**Target density of states near the Fermi level: candidates from films that contain hafnium**

Aim: find among 8 films that contain hafnium one whose density of states near the Fermi level is 0.820 states/eV per atom, within 0.020 states/eV per atom. Candidates are run one by one with optB88-vdW in CP2K.

For each candidate, the mean nearest-neighbour distance from previous calculations is listed below.

```json
[
  {"candidate": "ZrHfNi2(001)", "film": "8 Å, Zr at the surface", "mean nearest-neighbour distance (Å)": 2.586},
  {"candidate": "HfNi(001)", "film": "8 Å, Hf at the surface", "mean nearest-neighbour distance (Å)": 2.575},
  {"candidate": "ScHf3Si4(100)", "film": "14 Å, Sc at the surface", "mean nearest-neighbour distance (Å)": 2.565},
  {"candidate": "HfNi3Si4(001)", "film": "11 Å, Hf at the surface", "mean nearest-neighbour distance (Å)": 2.344},
  {"candidate": "Hf2Ta4V3C9(001)", "film": "14 Å, Hf at the surface", "mean nearest-neighbour distance (Å)": 2.135},
  {"candidate": "HfTiNi2(001)", "film": "8 Å, Ti at the surface", "mean nearest-neighbour distance (Å)": 2.484},
  {"candidate": "HfSi(100)", "film": "14 Å, Hf at the surface", "mean nearest-neighbour distance (Å)": 2.559},
  {"candidate": "ZrHf3Si4(100)", "film": "14 Å, Zr at the surface", "mean nearest-neighbour distance (Å)": 2.564}
]
```

Among films that contain hafnium, a larger mean nearest-neighbour distance has mostly gone with a higher density of states near the Fermi level in earlier results. The search uses this as a guide. The calculation for ScHf3Si4(100), the first candidate, gives 0.489 states/eV per atom. Since that is too low, ZrHfNi2(001) is run next for its larger mean nearest-neighbour distance (2.586 Å). It gives 0.823 states/eV per atom. That is the one. Two runs in all.